At which biaxial strain in the (010) plane does the density of Al2GaInN4 (Pm) come to 5.181 g/cm³, within 0.020 g/cm³? I answered this with PBEsol calculations in VASP. The settings are limited to -2.4, -1.2, 0, +1.2 and +2.4 %, so any run has to use one of them.

I began with a run at 0 % and got 5.151 g/cm³. At this point the result was too low. It is known that stretching a crystal usually lowers its density, and that told me which side to search on. The next setting was -2.4 %, with a result of 5.306 g/cm³. The runs at -2.4 % and 0 % bracket the target. I tried -1.2 %, in between, and got 5.230 g/cm³. No setting met the tolerance. The target of 5.181 g/cm³ lies between the results for -1.2 % and 0 %, which are neighbouring settings, but neither result is close enough. The closer of the two is 0 %, at 5.151 g/cm³. A straight line between the two results reaches the target at about -0.5 %.